The biaxial strain in the (10-10) plane is to be found at which LaAlO3 (R-3c) has a volume per atom of 10.69 Å³, within 0.02 Å³. Calculations are done with PBEsol in Quantum ESPRESSO. Runs are restricted to the settings -1, 0, +1 and +2 %.

At 0 %, the first result is 10.83 Å³.

So far the result is too high. It is known that stretching a crystal usually gives it more volume. The next setting was therefore −1 %, which gave 10.69 Å³. The target of 10.69 Å³ is met within the tolerance. The search is complete after two runs.